## A search over films that contain lanthanum for a given ionisation energy

We want to find, among 10 films that contain lanthanum, one with an ionisation energy of 2.43 eV, give or take 0.10 eV. I calculate the ionisation energy with PBE in VASP for one candidate after the other. We already have the band gap of each candidate from earlier calculations. I have listed them here:

```
candidate         crystal structure                   film  band gap (eV)
La2LuYO6(010)                    Cm                  5.7 Å          2.585
NaLaTi2O6(100)                I-42m                 10.9 Å          2.457
NaLaO2(110)                I4_1/amd                  6.8 Å          1.946
LaH3(110)                     Fm-3m                  9.8 Å          0.739
La2Cl3F3(0001)                    –  9 Å, F at the surface          4.208
La2Se2S(11-20)                P-6m2                  4.6 Å          1.159
LaCuSO(100)                  P4/nmm                  4.0 Å          1.341
KLaHf2O6(100)                  Imm2                 11.7 Å          3.709
RbLaO2(11-20)                  R-3m                  3.8 Å          2.161
La2ScAlO6(11-20)                R-3                  5.6 Å          3.660
```

For films that contain lanthanum, earlier results suggest that the band gap and the ionisation energy mostly rise together: a larger band gap tends to mean a higher ionisation energy. I chose the candidates with this in mind. I started with La2ScAlO6(11-20), which gave 5.70 eV. The result lies above the target. The next candidate was La2Se2S(11-20), with a smaller band gap of 1.159 eV, and it gave 4.62 eV. Too high, so the search moved to a smaller band gap. The next candidate, LaH3(110) with 0.739 eV, gave 2.46 eV. That matches the target of 2.43 eV within the tolerance, so this is the crystal I was looking for. It took three runs to find it.